# Screening crystals with the rock-salt structure by longitudinal speed of sound

Among 15 crystals with the rock-salt structure, we search for a longitudinal speed of sound of 6.58 km/s, with a tolerance of 0.20 km/s. The longitudinal speed of sound is calculated for one candidate after another, with MACE-MPA-0 in MACE.

The following table lists the mean atomic mass of the candidates, which is already known.

| candidate | mean atomic mass (u) |
|---|---|
| LiI | 67 |
| ScS | 39 |
| SnN | 66 |
| GeO | 44 |
| InN | 64 |
| InSe | 97 |
| NaH | 12 |
| MnS | 43 |
| YAs | 82 |
| LiBr | 43 |
| CdS | 72 |
| ScAs | 60 |
| GeS | 52 |
| SnS | 75 |
| ScP | 38 |

For crystals with the rock-salt structure, earlier results show that the mean atomic mass and the longitudinal speed of sound mostly move in opposite ways. So a higher mean atomic mass points to a lower longitudinal speed of sound. I chose candidates with this in mind. For YAs, the first candidate, we get 5.12 km/s. This is too low. So we pick a crystal with a lower mean atomic mass: ScAs, with 60 u. It gives 5.73 km/s. From the last two results, a straight line suggests a mean atomic mass near 29 u. We take ScP, whose mean atomic mass is 38 u. The result is 7.71 km/s. The last two results give a linear estimate of about 51 u for the mean atomic mass. Among those left, GeS is nearest, at 52 u. It gives 5.16 km/s. We draw a straight line through the last two results. It meets the target at a mean atomic mass of about 44 u. The nearest remaining crystal is GeO (44 u). Its result is 6.56 km/s. The value is close enough to 6.58 km/s. This crystal is the answer.